# Selecting a crystal from crystals that contain magnesium by its band gap

Among 9 crystals that contain magnesium, the workflow searches for one with a band gap of 2.9 eV within 0.1 eV. The band gap is obtained from r2SCAN calculations in the unnamed code, one candidate at a time.

The table below lists the formation energy of each candidate, taken from earlier calculations.

```
candidate      structure  formation energy (eV/atom)
MgHg2S3             Imm2                       -0.70
MgPb3Te2Se2          R3m                       -0.71
Li2Mg        cubic Laves                        0.00
MgAl5               C2/m                        0.02
MgZnTe2            P-31m                       -0.58
MgZn3S4            P-43m                       -1.15
Ba2MgInSiGe           Cm                       -0.50
MgGePN              P3m1                       -0.49
MgCdH3F             Amm2                       -0.81
```

Earlier results for crystals that contain magnesium show that those with a higher formation energy mostly have a smaller band gap. The next candidate is chosen with this in mind. For the first candidate, MgGePN, the calculation gives 1.7 eV. Since the value is too low, a candidate with a lower formation energy is chosen next. This is MgCdH3F, whose formation energy is -0.81 eV/atom, and its result is 2.4 eV. The last two results, joined by a straight line, meet the target at a formation energy of about -1.04 eV/atom. Of the remaining crystals, MgZn3S4 (-1.15 eV/atom) is closest. It gives 2.9 eV. That meets the target of 2.9 eV within the tolerance, and the search stops after three runs.